The minimum direct gap of GaAlP2 (P-4m2) should come to 1.24 eV, within 0.02 eV. I search over the thickness of a film with (100) faces, with LDA in VASP 6.6.1. I can only run the calculation at 5.8, 9.6, 13.4 and 17.3 Å.

Starting point 5.8 Å. Result: 0.57 eV.

I started at one end of the available settings and the value was too low. Every remaining setting lies on one side. With 9.6 Å the value is 1.24 eV.

This is close enough to 1.24 eV. The search ends after two runs.